The lattice parameter c of Ga (Cmce) depends on the pressure. Runs with PBEsol in the unnamed plane-wave code are used to find where it comes to 4.4479 Å, within 0.0200 Å. Runs can only be done at 0, 5, 10 and 20 GPa. Nothing in between is available.

Starting at 5 GPa, the calculation returns 4.3933 Å. We know that pressure usually shortens the lattice parameters. With the value so far too low, the next setting to try is 0 GPa. It gives 4.4864 Å. Neither 0 GPa nor 5 GPa, adjacent among the available settings, gives a result within the tolerance, although their results enclose 4.4479 Å. The closer of the two is 0 GPa with 4.4864 Å. A linear estimate places the crossing at about 2.1 GPa.